Using PBEsol in GPAW 26.7.0, I vary the pressure until the product of resistivity and mean free path of NbN (WC type) is 54.694 ×10⁻¹⁶ Ω m² to within 0.300 ×10⁻¹⁶ Ω m². The settings open to me are 0, 3, 6, 9 and 12 GPa, and nothing else.

At 0 GPa the result is 56.192 ×10⁻¹⁶ Ω m². My starting point was already at the end of the range, and the result there was too high. That leaves only one direction to go, so the next run was 6 GPa, which gave 53.306 ×10⁻¹⁶ Ω m². A straight line through the last two runs reaches the target at about 3.1 GPa. The nearest setting available is 3 GPa, which gives 54.657 ×10⁻¹⁶ Ω m². Close enough to 54.694 ×10⁻¹⁶ Ω m². Search done.